We want the pressure at which SrZrO3 (P4mm) has a volume per atom of 13.92 Å³, to within 0.05 Å³, and we find it with PET-OMat-S calculations in UPET. Runs are possible at 0, 3, 6 and 9 GPa, and at no other settings.

We start at 0 GPa and get 14.63 Å³. Physics gives a clear hint here, since pressure lowers the volume per atom. As the value so far is too high, the next step is 3 GPa, which yields 14.32 Å³. The linear estimate from the last two runs is about 6.9 GPa. The nearest setting to that is 6 GPa, and the run there gives 14.05 Å³. That step went the right way but not far enough, so the next run is at 9 GPa, further on. It gives 13.81 Å³. The target of 13.92 Å³ turns out to lie in a gap between two neighbouring settings, 6 GPa and 9 GPa. Neither result is within the tolerance, so no setting qualifies. The closer one is 9 GPa, with 13.81 Å³, and a straight-line estimate between them places the target at about 7.6 GPa.